# Search for a target Debye temperature among crystals that contain nitrogen

I go through 11 crystals that contain nitrogen one by one, calculating the Debye temperature with SevenNet-l3i5 in SevenNet 0.13.0, until one is within 10.0 K of 456.3 K. The mean atomic mass of each candidate, known before the search:

```
candidate,structure,mean atomic mass (u)
VMoN2,Pmm2,43.7
YSc2N3,Immm,36.8
Sc3AlN4,Pm,27.2
TiN,WC type,30.9
Hf5SN5O,Cm,84.2
AlGa5P3N3,Cm,42.5
VMnN2,R-3m,33.5
Hf2SN2,P6_3/mmc,83.4
Hf2TiC2N,P-3m1,73.8
Zr2HfN3,I4/mmm,67.2
Hf4V2C3N3,Pm,74.5
```

My choice follows earlier results for crystals that contain nitrogen, in which a higher mean atomic mass mostly came with a lower Debye temperature. First candidate: AlGa5P3N3. Its Debye temperature comes out as 382.8 K. Too low, so next a crystal with a lower mean atomic mass: TiN, at 30.9 u. It gives 837.2 K. Too high, so next a crystal with a higher mean atomic mass: YSc2N3, at 36.8 u. It gives 707.2 K. Stopping the search. The rule I followed, together with the results so far, points to a mean atomic mass between 36.8 u and 42.5 u for the crystal I am after. I have no untried candidate in that window. Of everything I computed, AlGa5P3N3 came closest, at 382.8 K.